# Adjustment of the ionisation energy of ZnCdO2 (P3m1) by variation of thickness of a film with (11-20) faces

At which thickness of a film with (11-20) faces does ZnCdO2 (P3m1) attain an ionisation energy of 5.65 eV, within 0.01 eV? The question was addressed by a series of PBEsol calculations in VASP. The runs are restricted to the settings 6.7, 10.1, 13.5 and 16.8 Å.

The search was started at 6.7 Å, where a value of 5.86 eV was obtained. The first run was made at the extreme end of the available settings, and its result was too high. Only settings on one side therefore remain, and 13.5 Å was taken next. It gave 5.69 eV. The change was in the right direction but insufficient, and 16.8 Å was therefore tried next, yielding 5.64 eV. The target of 5.65 eV is thereby met within the tolerance, and the search was stopped.